Dependence of the density of AlIn3P4 (Amm2) on the share of In replaced by Ga and search for a target value

The share of In replaced by Ga at which the density of AlIn3P4 (Amm2) reaches 3.926 g/cm³, within 0.030 g/cm³, is determined from calculations with PBEsol in Quantum ESPRESSO. The set of settings for which runs are possible is limited to 0, 33.3, 66.7 and 100 %.

The search is started at 0 %, which yields 4.284 g/cm³.

Since the value at the extreme setting used first was too high, the search was continued on the only remaining side, with 33.3 %. A value of 4.115 g/cm³ was obtained.

A straight line through the last two results reaches the target at about 71 %. The nearest available setting, 66.7 %, gives 3.926 g/cm³.

This is within the tolerance of the target, 3.926 g/cm³, and the search was ended after three runs.